This problem asks for the biaxial strain in the (0001) plane that brings the mean nearest-neighbour distance of ScAlN2 (R-3m) to 2.097 Å, within 0.002 Å. Each run is a SevenNet-l3i5 calculation in SevenNet. Only the settings -2.4, -1.6, -0.8 and 0 % are available for the runs.

The search begins at 0 %, where the result is 2.128 Å. The current value is too high. It is known that stretching a crystal usually moves its atoms apart, so the search continues with -0.8 %, which yields 2.118 Å. Taking the last two runs and assuming a straight line, the target is expected near -2.48 %. The nearest possible setting is -2.4 %, and it gives 2.097 Å. This result is acceptable within the tolerance, which ends the search.